Screening crystals of space group P2_1/m for a target minimum direct gap

The aim is to identify which of 8 crystals of space group P2_1/m has a minimum direct gap of 1.005 eV, within 0.070 eV. The minimum direct gap is calculated for one candidate at a time, using optB88-vdW in CP2K 2026.2. Values of the mean nearest-neighbour distance from earlier calculations are available for each candidate and are shown in the table below.

```
candidate  mean nearest-neighbour distance (Å)
Si2GeN4                                 1.7547
SnSeS                                   2.6810
HfSi2N4                                 1.7839
Mo2SeS3                                 2.4532
Nb2O5                                   1.8593
MoO3                                    1.7814
ZrSi2N4                                 1.7886
Si2SnN4                                 1.7781
```

Among crystals of space group P2_1/m, a larger mean nearest-neighbour distance has mostly been found together with a smaller minimum direct gap in earlier results, and the search is directed accordingly.

1. Nb2O5 is taken as the first candidate. The calculated minimum direct gap is 2.749 eV.
2. Since the result exceeds the target, the next candidate should have a larger mean nearest-neighbour distance. SnSeS, at 2.6810 Å, is selected and yields 0.810 eV.
3. Being below the target, this result points to a crystal with a smaller mean nearest-neighbour distance. Mo2SeS3, whose mean nearest-neighbour distance is 2.4532 Å, gives 1.390 eV.

After three runs, the workflow stops with no result in the required range. The selection rule, applied to the values computed so far, indicates a mean nearest-neighbour distance between 2.4532 Å and 2.6810 Å for the wanted crystal. None of the candidates not yet computed lies in this range. The value closest to it is 0.810 eV, obtained for SnSeS.